We want to find which of 8 films that contain zinc has a work function of 4.13 eV, within 0.06 eV. We calculate the work function for one candidate at a time with PBEsol in VASP. The following table shows the mean nearest-neighbour distance of the candidates, which earlier calculations provide.

| candidate | crystal structure | film | mean nearest-neighbour distance (Å) |
|---|---|---|---|
| LuScZnPt(110) | – | 9 Å, Lu at the surface | 2.7683 |
| ZnPbPN(11-20) | P3m1 | 5.7 Å | 2.1045 |
| ZnCu3(110) | Pmmm | 8.4 Å | 2.5265 |
| ZnNiAs2Te2(100) | Pmn2_1 | 6.5 Å | 2.4164 |
| ZnCuO2(11-20) | P3m1 | 4.8 Å | 1.8628 |
| ZnCo(11-20) | WC type | 7.7 Å | 2.3754 |
| Zr3HfZnPt(100) | – | 11 Å, Hf at the surface | 2.7507 |
| Zn2NiO3(110) | – | 9 Å, Ni at the surface | 2.0143 |

The choice follows a trend from earlier results. In films that contain zinc, the work function is mostly smaller when the mean nearest-neighbour distance is larger. We begin the search with ZnCuO2(11-20). Its work function comes out as 5.55 eV. This is above the target, so we pick a crystal with a larger mean nearest-neighbour distance next: ZnCu3(110), with a mean nearest-neighbour distance of 2.5265 Å. It gives 4.92 eV. With the result above the target, we turn to a larger mean nearest-neighbour distance. The candidate LuScZnPt(110) has a mean nearest-neighbour distance of 2.7683 Å and gives 3.53 eV. Drawing a straight line through the last two points, we find the target at a mean nearest-neighbour distance of roughly 2.6639 Å. We choose Zr3HfZnPt(100), whose mean nearest-neighbour distance of 2.7507 Å lies closest, and obtain 3.96 eV. The search toward the target of 4.13 eV ends without a match. Based on the results and the rule I follow, the mean nearest-neighbour distance should lie between 2.5265 Å and 2.7507 Å, but none of the candidates I have not yet tried falls there. The closest value belongs to Zr3HfZnPt(100): 3.96 eV.